# Searching over the biaxial strain in the (010) plane for a wanted minimum direct gap of MgZn2CdS4 (Amm2)

Here we search for the biaxial strain in the (010) plane that gives MgZn2CdS4 (Amm2) a minimum direct gap of 2.37 eV, to within 0.02 eV. The calculations are done with r2SCAN, using VASP. Before we look for an answer, keep in mind that calculations can only be run at a fixed set of settings, namely 0, +1.2, +2.4 and +3.6 %.

As a starting point we choose 0 %, and the calculation gives 2.42 eV. A value that is too high at an extreme setting narrows the search a good deal: only the settings on one side are left. Following this, we move on to +2.4 %. The calculation gives 2.24 eV. If we draw a straight line through the last two results, it meets the target at roughly +0.7 %. We take the closest available setting, +1.2 %, and get 2.38 eV. This is close enough to the target of 2.37 eV, so the search ends after three runs.